Here the strain along [001] under uniaxial stress is varied until the uniaxial stress of HfNb2N3 (I4/mmm) comes to 6.812 GPa, allowing 0.800 GPa either way. Each run is a PET-MAD-S 1.6 calculation in UPET. Runs can be set up at -2, -1, +1 and +2 %, but not at any setting other than these.

Starting at +1 %, the calculation gives 3.389 GPa.

Here it helps to recall that more stretching needs more tensile stress. The value is currently too low, so the next run uses +2 % and gives 6.643 GPa. This result is close enough to 6.812 GPa, and the search ends after two runs.